# Choosing the share of Mg replaced by Zn at which Mg2SnO4 (Pbam) attains a required density

For Mg2SnO4 (Pbam), which share of Mg replaced by Zn gives a density of 5.145 g/cm³, within 0.070 g/cm³? We answer this with calculations in the unnamed code, using PBE. The choice of settings is limited to 0, 25, 50, 75 and 100 %, and no further values can be calculated.

The search starts at 0 %. The result there is 4.768 g/cm³.

With the first run already at an end of the range and its value too low, there was just one direction left to go. Moving that way to 25 % gave 5.156 g/cm³. That meets the target: at 25 % the result is 5.156 g/cm³, found after two runs.